At which biaxial strain in its plane does ZrHfSeS3O2 (single layer) attain an effective hole mass of 0.317 mₑ, within a tolerance of 0.004 mₑ? Calculations with LDA in VASP are used to answer this. The set of admissible settings is restricted to -2, -1, 0, +1 and +2 %.

The search begins at 0 %, where the result is 0.340 mₑ.

This is too high. Since a single run does not show in which direction to move, a second run is made at -1 %, giving 0.315 mₑ.

The deviation from 0.317 mₑ is within the tolerance. The search is therefore complete after two runs.